### The mean nearest-neighbour distance of Si4GeC3 (P-43m) versus the biaxial strain in the (001) plane, and where it meets the target

Using PBEsol in GPAW, I searched for the biaxial strain in the (001) plane at which Si4GeC3 (P-43m) has a mean nearest-neighbour distance of 2.001 Å, within 0.001 Å. As for the grid, it covers 0, +1, +2 and +3 % and nothing in between, since no other settings could be run.

The first run, at 0 %, gives 1.995 Å.

Given that stretching a crystal usually moves its atoms apart and that the result is too low, +1 % is next. That run returned 2.001 Å. With that, the target is met within tolerance and no further runs are needed.